The question here concerns CsLuTi2O6 (Amm2): for what pressure is its effective electron mass equal to 1.58 mₑ, within 0.02 mₑ? I address it with AM05, as implemented in SIESTA. Before these calculations, I relaxed the structures with a different method, r2SCAN. Calculations are available only at the following settings: 0, 1.5, 3, 4.5 and 6 GPa.

The first run, at 0 GPa, gives 1.69 mₑ. I began at one end of the range of settings, and the result there was too high. All remaining candidates lie on the opposite side, so the second run uses 1.5 GPa. It gives 1.66 mₑ. Drawing a straight line through the two most recent points, I expect the target at about 5.5 GPa. The nearest setting I can use is 6 GPa, giving 1.39 mₑ. A straight line through the last two runs reaches the target at about 2.8 GPa. The nearest available setting is 3 GPa, and there I obtain 1.57 mₑ. This lies within the tolerance of the target, so I end the search here, after four runs.